For HfTiPb2O6 (R3m), we look for the biaxial strain in the (11-20) plane that brings the effective electron mass to 1.041 mₑ, within 0.005 mₑ. Each run uses PBEsol in VASP. We can only run calculations at 0, +0.5, +1 and +1.5 %, so those are the settings we have to work with.

We start at +0.5 % and get 1.092 mₑ. We need a lower value but can't tell the direction from one run, so we check 0 %. It gives 1.146 mₑ. A straight line through our last two results says about +0.97 %. We pick +1 %, the setting nearest to it, and get 1.059 mₑ. That step goes the right way but not far enough, so we push on to +1.5 %, which gives 1.044 mₑ. Close enough: the result sits within the tolerance, so the search ends here.